This entry seeks the share of B replaced by Al at which BN (P-6m2) has a band gap of 5.203 eV. A deviation of 0.100 eV is accepted. The runs use HSE06@PBE in GPAW 26.7.0. The crystal structures had been relaxed beforehand with rev-vdW-DF2. Only the settings 0, 16.7, 66.7, 83.3 and 100 % are available for runs.

The search starts at 100 %. The value there is 2.885 eV. The opening run used the extreme setting at one end. Its value lay below the target. The remaining candidates all lie on one side of it. Of these, 66.7 % comes next. It yields 3.778 eV. Drawing a straight line through the last two results gives about 14 %. The closest setting available is 16.7 %. It yields 5.202 eV. The result matches the target of 5.203 eV within the tolerance. The search stops after three runs.